To find which of 9 crystals that contain nitrogen had a density of states near the Fermi level of 0.15 states/eV per atom (tolerance 0.01 states/eV per atom), I calculated the density of states near the Fermi level candidate by candidate using Quantum ESPRESSO 7.5 with PBE+D3. All structures had been relaxed with PBEsol first, and the calculations here were done on those. I already had the mean atomic mass for all candidates:

| candidate | structure | mean atomic mass (u) |
|---|---|---|
| In2AsN | P3m1 | 79.6 |
| Ga2CuSnN4 | P-6m2 | 47.2 |
| AlInSbN | P3m1 | 69.4 |
| Ga2CuSiN4 | P-6m2 | 35.9 |
| InBSbN | R3m | 65.3 |
| Al2In2AsN5 | R3m | 42.9 |
| Ga3InAsN3 | P3m1 | 55.1 |
| GaInAsN | R3m | 68.4 |
| AlBSbN | R3m | 43.4 |

Among crystals that contain nitrogen, earlier results showed mean atomic mass and density of states near the Fermi level mostly rising together: a higher mean atomic mass usually meant a higher density of states near the Fermi level. This guided the choice.

The first candidate was GaInAsN, and its density of states near the Fermi level came out as 0.32 states/eV per atom.

Since the value was too high, I went for Al2In2AsN5, with a lower mean atomic mass of 42.9 u. It came out at 0.09 states/eV per atom.

The last two points, on a straight line, pointed to a mean atomic mass of about 49.6 u. Among the remaining crystals, Ga2CuSnN4 with 47.2 u was closest. It gave 0.20 states/eV per atom.

A linear estimate from the previous two results put the target at a mean atomic mass near 45.2 u. Next was AlBSbN, whose mean atomic mass of 43.4 u was the closest left, and it came out at 0.14 states/eV per atom.

That matched the target of 0.15 states/eV per atom within the tolerance, which made this crystal the answer.